The target is a band gap of 1.65 eV, with a tolerance of 0.09 eV. There are 9 crystals of space group Pmm2 to choose from. Each band gap comes from a PBE calculation in Quantum ESPRESSO.

Earlier calculations give the mean nearest-neighbour distance for every candidate. They are listed here.

```
candidate,mean nearest-neighbour distance (Å)
FeNiPdPt,2.6393
VRe3P4,2.3996
YScAl2N4,2.1145
NbGeSnC,2.2385
SrCaTi2O6,2.0146
TiZnSeC,2.1344
LiZr2AlO6,1.9838
TaVO5,1.8054
Sr2HfTiO6,2.0974
```

The choice of candidate relies on earlier results for crystals of space group Pmm2. In those results, the band gap is mostly smaller where the mean nearest-neighbour distance is larger. Candidate one is Sr2HfTiO6. Its calculated band gap is 2.56 eV. This is too high. So a crystal with a larger mean nearest-neighbour distance is next: NbGeSnC, with 2.2385 Å. It gives 0.00 eV. A straight line through the last two results puts the target at a mean nearest-neighbour distance of about 2.1476 Å. Of the crystals left, TiZnSeC comes nearest, with 2.1344 Å. It gives 0.00 eV. This lies below the target. Next is YScAl2N4, whose mean nearest-neighbour distance is smaller, at 2.1145 Å. Its result is 0.86 eV. The search stops with no crystal found. To fit, a crystal would need a mean nearest-neighbour distance of at least 2.0974 Å and at most 2.1145 Å. This follows from the results of four runs and from the rule used to pick candidates. No remaining candidate has such a mean nearest-neighbour distance. The nearest value came from YScAl2N4, which has 0.86 eV.